Target: a strain normal to the plane of 0.5 % ± 0.1 % for AlInSbAs (Pmm2). Parameter varied: biaxial strain in the (001) plane. Method: PBE, GPAW. No setting other than -1, -0.5, +0.5 and +1 % can be used in the runs.

Run 1, at -1 %, gives 1.0 %.

The current result is too high. It is known that a crystal that is stretched in a plane usually gets thinner across it, so the search moves to +0.5 %, where the value is -0.5 %.

Estimate (straight line through the last two runs): about -0.50 %. Next run at -0.5 %, nearest available. Result: 0.5 %.

With this result inside the tolerance, the search is concluded.

All calculations performed are summarised in the following table, in chronological order.

```
strain (%)  normal strain (%)
-1                        1.0
0.5                      -0.5
-0.5                      0.5
```